## Crystals of four elements with a given volume per atom

The volume per atom of 13 crystals of four elements is calculated one by one with r2SCAN+D3(BJ) in the unnamed plane-wave code until one comes to 21.617 Å³ within 0.600 Å³. Known values of mean atomic mass for all candidates:

| candidate | mean atomic mass (u) |
|---|---|
| Cd2SiSnO6 (R3) | 46.76 |
| WMoSe2S2 (P3m1) | 83.64 |
| Bi3SbSe4S2 (Pm) | 112.87 |
| BaCaW2S8 (I-4) | 66.80 |
| TiReW2S8 (Pmm2) | 71.52 |
| GeSn3Se2S6 (P1) | 64.92 |
| ScBiS2O (P4/nmm) | 66.81 |
| Zn5CdTe5Se (P3m1) | 96.36 |
| In2CdSnO6 (P-6m2) | 55.68 |
| Cu2WP2Cl2 (Fmm2) | 63.40 |
| Ca2CuBr2O2 (I4/mmm) | 47.93 |
| In2Cu2SeS3 (C2) | 66.49 |
| SiGeSnN4 (P2_1/m) | 39.35 |

Among crystals of four elements, a higher mean atomic mass has mostly gone with a larger volume per atom in earlier results. The choice of the next candidate relies on this, within crystals of four elements only.

1. First candidate: GeSn3Se2S6, giving 27.341 Å³.
2. The result exceeds the target. Next is Cd2SiSnO6, whose mean atomic mass is lower at 46.76 u, and it gives 11.501 Å³.
3. The last two results, joined by a straight line, point to a mean atomic mass of about 58.36 u. Of the remaining crystals, In2CdSnO6 (55.68 u) is nearest, with 13.622 Å³.
4. The result falls short of the target. Next is Cu2WP2Cl2, whose mean atomic mass is higher at 63.40 u, and it gives 21.753 Å³.

Cu2WP2Cl2 comes out at 21.753 Å³, within tolerance, and the search ends after four runs.